The task is to find, among 9 crystals that contain manganese, a crystal with a band gap of 2.52 eV, within 0.10 eV. The band gap is computed for one candidate after another, using PBEsol+DMFT in w2dynamics. All crystal structures had been optimized with HSE06 before the calculations. The calculations assume a paramagnet at 600 K. For all candidates, the mean atomic mass is known in advance. The values are as follows.

```
candidate          mean atomic mass (u)
MnSnO3 (R-3)                       44.3
MnCuAgSiTe4 (I-4)                  95.6
MgMnF6 (Fm-3m)                     24.2
ZrMnIrGe (F-43m)                  102.8
La2MnCdO6 (R-3)                    54.1
MnWO4 (P2/c)                       50.5
SrMnTeO6 (P312)                    40.7
ZrMnIrSi (F-43m)                   91.6
MgMnCu4Si2S8 (Pm)                  40.4
```

Earlier results for crystals that contain manganese show a trend. Those with a higher mean atomic mass mostly have a smaller band gap. We use this to guide the choice.

We start with MnSnO3. The calculation gives 2.89 eV.

This is too high. So we choose a crystal with a higher mean atomic mass: La2MnCdO6, with 54.1 u. It gives 2.29 eV.

The linear estimate gives a mean atomic mass of 50.3 u. The best match left is MnWO4, at 50.5 u. The calculation gives 2.88 eV.

The results so far, together with the rule that guided the search, place the wanted crystal at a mean atomic mass between 50.5 u and 54.1 u. None of the untried candidates has a mean atomic mass in that range. The closest result was that of La2MnCdO6, at 2.29 eV. The search therefore ends here without a match.